The aim here is to find at which biaxial strain in the plane normal to [001] the width of the top valence band of HgS (P3_221) comes to 0.64 eV, within 0.01 eV. I answer this with PBE calculations in the unnamed plane-wave code. Calculations can be carried out only at the following settings: -1.69, 0, +0.64 and +1.21 %.

I began at +1.21 % and obtained 0.52 eV. My first run, at an end of the range of settings, fell short of the target. With every remaining setting on one side of it, I continued with +0.64 % and obtained 0.53 eV.

I continued in the same direction to 0 %, as the last step had not gone far enough. This yielded 0.56 eV. A linear estimate from the last two runs places the target near −1.71 %. I therefore ran at −1.69 %, the closest setting available, and obtained 0.64 eV. This is close enough to 0.64 eV to fall within the tolerance, so no further runs were needed.